# Adjusting pressure to obtain a given volume per atom for Sr2PtS2O2 (Imm2)

Using GPAW 26.7.0 with PBE, I determine at which pressure the volume per atom of Sr2PtS2O2 (Imm2) is 18.6 Å³, to within 0.1 Å³. I can run the calculations only at the following settings: 0, 3, 6 and 9 GPa.

I start at 0 GPa. The result is 19.2 Å³. The last run left the value too high. Given that pressure lowers the volume per atom, the next setting should be 6 GPa. With it I get 18.0 Å³.

The linear estimate from the last two runs is about 3.0 GPa. The closest setting is 3 GPa. It gives 18.6 Å³. That meets the target of 18.6 Å³ within the tolerance, and the search ends after three runs.